Search for a target minimum direct gap among crystals of space group P2_1/c

Calculations with GLLB-SC in GPAW, made for one candidate at a time, are used to identify which of 11 crystals of space group P2_1/c has a minimum direct gap of 1.250 eV, within 0.200 eV. Before these calculations, all structures had been relaxed using PBEsol.

Listed below is the mean atomic mass of each candidate, known before the search.

| candidate | mean atomic mass (u) |
|---|---|
| Sn2P2O7 | 37.4 |
| RuSbS | 85.0 |
| SrGa2As2 | 75.4 |
| Sr2ZnWO6 | 52.0 |
| CaSc2ZrO6 | 31.7 |
| HfO2 | 70.2 |
| Y2Si2O7 | 31.5 |
| AgP2 | 56.6 |
| ZrHfS4 | 66.3 |
| RuAsS | 69.4 |
| GeSnO4 | 42.6 |

For crystals of space group P2_1/c, earlier results indicate that the minimum direct gap is mostly smaller where the mean atomic mass is higher. This trend guides the choice.

For the first candidate, Sn2P2O7, the minimum direct gap comes out as 5.285 eV. Since the result exceeds the target, the next candidate is ZrHfS4, with a higher mean atomic mass of 66.3 u. Its result is 1.234 eV. That crystal meets the target of 1.250 eV, and the search stops here.